Crystal selection by work function among films that contain germanium

Among 16 films that contain germanium, a crystal with a work function of 4.69 eV (tolerance 0.07 eV) is sought. Each candidate is calculated separately with PBE in CP2K. For each candidate, the mean nearest-neighbour distance from earlier calculations is as follows.

\begin{tabular}{lrrr}
\hline
candidate & crystal structure & film & mean nearest-neighbour distance (Å) \\
\hline
CoPtSiGe(001) & P2\_1 & 11.0 Å & 2.380 \\
NiRuGe2(100) & Pmn2\_1 & 7.9 Å & 2.403 \\
HfGe2(001) & Cmcm & 7.5 Å & 2.670 \\
PdPtGe2(010) & Pmn2\_1 & 11.4 Å & 2.528 \\
GePb(110) & zinc blende & 9.1 Å & 2.796 \\
NiIrGe(001) & P4/nmm & 18.3 Å & 2.459 \\
CoNi2RuSi2Ge2(001) & – & 9 Å, Ru at the surface & 2.354 \\
YGe(010) & Cmcm & 10.8 Å & 2.875 \\
RuGe(001) & P2\_13 & 7.2 Å & 2.493 \\
Cu2GeSe3(010) & Imm2 & 17.8 Å & 2.405 \\
LiHf3Ge2(101) & – & 8 Å, Li at the surface & 2.714 \\
Pd4Si3Ge(100) & – & 11 Å, Ge at the surface & 2.475 \\
GeO2(001) & I4\_1/amd & 6.8 Å & 1.927 \\
WSiGe(001) & – & 12 Å, Ge at the surface & 2.610 \\
AlMoGe(001) & – & 8 Å, Al at the surface & 2.653 \\
Ni3SiGe2(001) & – & 9 Å, Si at the surface & 2.332 \\
\hline
\end{tabular}

For films that contain germanium, earlier results indicate that mean nearest-neighbour distance and work function mostly move in opposite directions: a larger mean nearest-neighbour distance goes with a smaller work function. This relation is used to select candidates.

The search begins with CoPtSiGe(001), which gives 5.23 eV. The value is too high. PdPtGe2(010), with its larger mean nearest-neighbour distance of 2.528 Å, is calculated next and yields 4.58 eV. Joining the last two results by a straight line gives a mean nearest-neighbour distance of about 2.503 Å for the target. The closest candidate left is RuGe(001), at 2.493 Å, which yields 4.70 eV. This crystal is the one sought, and the search ends.